## Finding the strain along [110] under uniaxial stress that gives Sc2AlGaN4 (I-4) the wanted minimum optical phonon frequency

We want to find the strain along [110] under uniaxial stress that brings the minimum optical phonon frequency of Sc2AlGaN4 (I-4) to 215.41 cm⁻¹, within 0.90 cm⁻¹. The minimum optical phonon frequency is calculated with PBEsol, using the unnamed code. Calculations can be run only at the following settings: -3, -1.5, 0, +1.5 and +3 %.

A first run at 0 % gives 221.44 cm⁻¹. The value is above the target. With only one run it is not yet clear which direction lowers it, so the next run is at +3 %, which gives 224.06 cm⁻¹.

Since the last step made things worse, the next run is at -1.5 %, on the opposite side. The result is 214.90 cm⁻¹. With this result inside the tolerance, the search for 215.41 cm⁻¹ is complete after three runs. Interpolation between the runs puts the exact value of 215.41 cm⁻¹ at about -1.38 %.